Which of 12 point defects in crystals that contain molybdenum has a substitution energy of 1.28 eV, within 0.20 eV? The substitution energy is calculated with PBEsol in the unnamed plane-wave code, one candidate at a time.

The table below lists the change in volume per atom of every candidate, taken from earlier calculations.

| candidate | crystal structure | defect | change in volume (%) |
|---|---|---|---|
| W3Mo2N5 | Cm | Ta-doped, cell of 30 atoms | 0.4 |
| MoBi6O12 | R-3 | S-doped, cell of 38 atoms | 4.7 |
| Ru7Mo | Cmm2 | Pb-doped, cell of 32 atoms | 1.5 |
| MoN | WC type | Cr-doped, cell of 36 atoms | -0.9 |
| RhMo | R-3m | Ni-doped, −1% biaxial strain in the (0001) plane, cell of 32 atoms | -0.3 |
| CrMoCN | P-6m2 | O-doped, cell of 32 atoms | 0.0 |
| WMo2Si6 | C222 | Ga-doped, cell of 36 atoms | 0.5 |
| ZrHf3Mo2N6 | R3 | Pb-doped, cell of 48 atoms | 1.4 |
| TiAl4Mo | C2/m | V-doped, cell of 24 atoms | -0.4 |
| Ti4MoN5 | C2/m | C-doped, cell of 30 atoms | 0.4 |
| VMoN2 | P-3m1 | C-doped, cell of 36 atoms | 0.3 |
| W2MoN3 | P-6m2 | O-doped, +2% biaxial strain in the (0001) plane, cell of 24 atoms | 0.7 |

For point defects in crystals that contain molybdenum, earlier results show that change in volume per atom and substitution energy mostly rise together: a larger change in volume per atom usually means a higher substitution energy. The choice follows from this. Our first choice is Ni-doped RhMo, and its substitution energy is 0.43 eV. The result is below the target. We therefore turn to a crystal with a larger change in volume per atom, namely C-doped VMoN2 (0.3 %), and obtain 1.31 eV. This is the crystal we were looking for, so the search ends here.